# Matching a required lattice parameter b of Li4VInO6 (Cm) through the share of Li replaced by Na

The question was at which share of Li replaced by Na Li4VInO6 (Cm) would have a lattice parameter b of 10.97 Å, to within 0.07 Å. Calculations with PBE+U in SIESTA were used to answer it. Because runs were possible at 0, 25, 50, 75 and 100 % only, the search was restricted to this set of settings.

At 100 %, the first calculation gave 11.50 Å.

Since the first run had been at the end of the available settings and its value was too high, the remaining candidates all lay on one side. Running 50 % next gave 10.77 Å.

A linear estimate from the last two runs put the target at about 64 %. The closest setting available was 75 %, and the run there gave 11.12 Å.

No setting met the tolerance. Neighbouring settings 50 % and 75 % gave results on either side of 10.97 Å, yet both were too far from it. Of the two, 75 % came closest with 11.12 Å. Interpolating linearly between them gave an estimate of about 64 %.